# Selecting one of the sheets that contain tantalum by its work function

The search covers 15 sheets that contain tantalum. Target: a work function of 4.84 eV, within 0.06 eV. Each run is one r2SCAN+D3(BJ) calculation in VASP for one candidate.

From earlier calculations, the mean nearest-neighbour distance of each candidate is known:

```
candidate                       form  mean nearest-neighbour distance (Å)
TaMoSe4                 single layer                                 2.55
TaMoSe2S2                   2 layers                                 2.47
HfTaTe4                     4 layers                                 2.82
TaS2       parallel, S over a hollow                                 2.47
TaWMo2S8                single layer                                 2.41
TaSn3Se8                single layer                                 2.65
TaSe2                   single layer                                 2.59
TaSnS4                      2 layers                                 2.48
TaMoS4                      2 layers                                 2.42
TaNbPdS6                    2 layers                                 2.40
TaTe2                   single layer                                 2.74
HfTaTe2S2                   2 layers                                 2.59
TaIrTe4                 single layer                                 2.69
Ta2PdSe6                single layer                                 2.53
TaPtTe5                     2 layers                                 2.72
```

Earlier results for sheets that contain tantalum give a useful rule. A larger mean nearest-neighbour distance mostly comes with a smaller work function. So the mean nearest-neighbour distance guides the choice.

The first candidate is TaS2. Its work function comes out at 6.07 eV. The result is above the target. Next: a crystal with a larger mean nearest-neighbour distance, namely TaTe2 (2.74 Å). Result: 4.87 eV. That matches the target. The search stops here.